## Searching crystals that contain tungsten for a chosen formation energy

Which of 8 crystals that contain tungsten has a formation energy of -0.902 eV/atom, within 0.030 eV/atom? The formation energy is calculated with rev-vdW-DF2 in VASP, one candidate at a time. For each candidate, the mean atomic mass is already available:

```
candidate           mean atomic mass (u)
TiWTeSe3 (P3m1)                     99.4
WMoTe4 (P-3m1)                     131.7
ReWSe4 (P-6m2)                     114.3
VWTeSe3 (P3m1)                      99.9
W2Te3S (P3m1)                      130.4
WMoO4 (P-3m1)                       57.3
W2Sn2Te5Se3 (P3m1)                 123.3
WSeS (Imm2)                         98.3
```

Previous results for crystals that contain tungsten suggest a link: a higher mean atomic mass mostly comes with a higher formation energy. The choice of candidates follows this.

ReWSe4 is calculated first. The result is -0.309 eV/atom.

Since the value is too high, WSeS is chosen next for its lower mean atomic mass, 98.3 u. It gives -0.760 eV/atom.

The result is above the target. A crystal with a lower mean atomic mass is next, WMoO4 at 57.3 u, and it gives -2.074 eV/atom.

Given the rule of the search and the results of three runs, the wanted mean atomic mass should be between 57.3 u and 98.3 u. No candidate that has not yet been tried has a value in that span, so the search ends without a match. The best result was -0.760 eV/atom, for WSeS.